The question is which of 10 crystals that contain palladium has a bulk modulus of 216.2 GPa, within 8.0 GPa. The bulk modulus is calculated with PBEsol in SIESTA, one candidate at a time.

The formation energy for each candidate, from earlier calculations:

```
candidate,structure,formation energy (eV/atom)
NiPd3,Cu3Au type,0.04
Na2PdAs2,Cmcm,-0.41
ScPd3,Cu3Au type,-0.88
Ba2NaLiPd2H6,P-3m1,-0.56
ZnPdPb2O6,R3,-0.91
K2PdF6,Fm-3m,-2.25
AuPd3,Cu3Au type,-0.04
PdPt3,Cu3Au type,-0.02
AlPd,CsCl type,-0.88
Au3Pd5,I4/mmm,-0.04
```

In earlier results for crystals that contain palladium, the bulk modulus was mostly higher where the formation energy was higher. I took this as the guide for the search.

I started with K2PdF6. Its bulk modulus comes out as 20.8 GPa. The value is too low, so a higher formation energy is needed. Ba2NaLiPd2H6, at −0.56 eV/atom, gives 41.3 GPa. Too low. I moved to a higher formation energy with NiPd3 (0.04 eV/atom), which gives 218.4 GPa. This is the crystal in question. The search is finished after three runs.